**Searching among crystals of space group Pnma for a chosen density of states near the Fermi level**

To find a crystal among 12 crystals of space group Pnma whose density of states near the Fermi level is 0.310 states/eV per atom, within 0.010 states/eV per atom, we run LDA calculations in FLEUR MaX-R8.1 for one candidate at a time. All structures were first relaxed with r2SCAN and then used as they were.

For each candidate, the mean atomic mass is known in advance, as listed here.

\begin{tabular}{lr}
\hline
candidate & mean atomic mass (u) \\
\hline
PdSn & 112.6 \\
TaSi & 104.5 \\
CoSi & 43.5 \\
ZrTe & 109.4 \\
RhGe & 87.8 \\
HfSi & 103.3 \\
PtSi & 111.6 \\
PtGe & 133.9 \\
PdGe & 89.5 \\
NiGe & 65.7 \\
IrSi & 110.2 \\
RuSi & 64.6 \\
\hline
\end{tabular}

The choice is guided by a trend seen in earlier results for crystals of space group Pnma: a higher mean atomic mass mostly comes with a lower density of states near the Fermi level.

For HfSi, the first candidate, the result is 0.234 states/eV per atom. This is too low, so we turn to a crystal with a lower mean atomic mass: RhGe, with 87.8 u. It gives 0.481 states/eV per atom. This is too high, so we turn to a crystal with a higher mean atomic mass: PdGe, with 89.5 u. It gives 0.273 states/eV per atom. A search of this kind can end without a result, and this one did. The rule that steered the search, together with the values already obtained, places the wanted mean atomic mass between 87.8 u and 89.5 u. None of the remaining candidates lies in that interval, and the closest result, 0.273 states/eV per atom, belonged to PdGe.